Which of 8 crystals that contain carbon has a Grüneisen parameter of 0.84, to within 0.03? Candidates are calculated one after another with PET-OMAD-S in UPET. Earlier calculations provide the bulk modulus for every candidate, as given in the following table.

```
candidate          bulk modulus (GPa)
Si7C (P-4m2)                    105.0
GeC (zinc blende)               177.3
CO2 (P4_32_12)                  132.7
Sc3TlC (Pm-3m)                   99.0
SiGe2C (P-4m2)                  110.5
TiTa3C4 (P4/mmm)                294.9
CdNi3C (Pm-3m)                  197.5
Ti2NbCN2 (I4mm)                 268.0
```

Previous results for crystals that contain carbon suggest that the Grüneisen parameter is mostly larger when the bulk modulus is higher, and the candidates are chosen accordingly.

1. The initial calculation, for TiTa3C4, returns 1.67.
2. Too high, so GeC is tried next, with a lower bulk modulus of 177.3 GPa. Its result is 0.84.

The result is within the tolerance, and the search ends with this crystal.